## The electronic permittivity of crystals of three elements and a search for a target value

Which of 10 crystals of three elements has an electronic permittivity of 4.32, within 0.10? I calculate the electronic permittivity with r2SCAN in the unnamed code, one candidate at a time. The geometries were fixed in advance by a relaxation with PBEsol, and these calculations used them as they were. I start from the band gap of each candidate, known from earlier calculations:

| candidate | structure | band gap (eV) |
|---|---|---|
| BC2N | P222_1 | 2.5 |
| Ca2ClF3 | R3m | 6.7 |
| Zr3TiO8 | I-42m | 3.8 |
| NaAgCl2 | Pmmn | 2.8 |
| Hf3Si3N8 | P-6 | 2.8 |
| InBiS3 | R3c | 1.6 |
| GaAlN2 | R3m | 3.2 |
| Zr3Si3N8 | R3 | 2.9 |
| Ca2VN3 | C2/c | 2.0 |
| MgZnS2 | P-4m2 | 3.3 |

Among crystals of three elements, a larger band gap mostly goes with a lower electronic permittivity, as earlier results show. This tells me which candidate to try.

For Zr3Si3N8, the first crystal I calculate, the result is 6.48.

To bring the value down, I go to a crystal with a larger band gap: Zr3TiO8 (3.8 eV). It gives 5.28.

Too high, so the next candidate should have a larger band gap. I pick Ca2ClF3, with 6.7 eV, which gives 2.40.

The search ends without a match. The rule that guided it, together with the results so far, places the wanted band gap between 3.8 eV and 6.7 eV, and I have no untried candidate in that interval. Of the crystals I computed, Zr3TiO8 came closest at 5.28.